### Identification of a crystal with a given Debye temperature among crystals of space group Pm-3m that contain nitrogen

Calculations with MACE-MPA-0 in MACE are made, one candidate after another, to find which of 11 crystals of space group Pm-3m that contain nitrogen reaches a Debye temperature of 523.1 K within 10.0 K. For each of the candidates, the mean nearest-neighbour distance is already known from previous calculations and is shown below.

\begin{tabular}{lr}
\hline
candidate & mean nearest-neighbour distance (Å) \\
\hline
Sc3TlN & 2.4294 \\
Ca3BiN & 2.6643 \\
Sc4CN3 & 2.2890 \\
TiNb3N4 & 2.2011 \\
La4As3N & 3.0102 \\
Ti3InN4 & 2.1928 \\
YSc3N & 2.5057 \\
Ca3SbN & 2.6357 \\
Hf4CN3 & 2.2726 \\
Hf3CrN4 & 2.2338 \\
Zr4CN3 & 2.3132 \\
\hline
\end{tabular}

The choice follows a trend seen in earlier results for crystals of space group Pm-3m that contain nitrogen, in which a larger mean nearest-neighbour distance mostly goes with a lower Debye temperature.

The first candidate is YSc3N, for which the Debye temperature comes out as 370.0 K.

Since the value is too low, Hf4CN3 is calculated next, its mean nearest-neighbour distance (2.2726 Å) being smaller. The result is 523.2 K.

Since this result is within the tolerance, the crystal in question is the one looked for.